We search for the biaxial strain in the (010) plane that brings the volume per atom of Ag2PdP2O7 (C2/c) to 14.56 Å³ ± 0.01 Å³, using PBE in VASP. Only -2, -1, 0, +1 and +2 % can be used as settings for the runs.

Starting from -2 % gives 14.38 Å³. The value so far is too low. Since stretching a crystal usually gives it more volume, the next run uses -1 %, which gives 14.40 Å³.

The last step went the right way but not far enough. Going further, to 0 %, gives 14.44 Å³. The last two runs, joined by a straight line, point to about +3.0 %. At +2 %, the nearest setting available, the result is 14.56 Å³. This meets the target within the tolerance, which ends the search.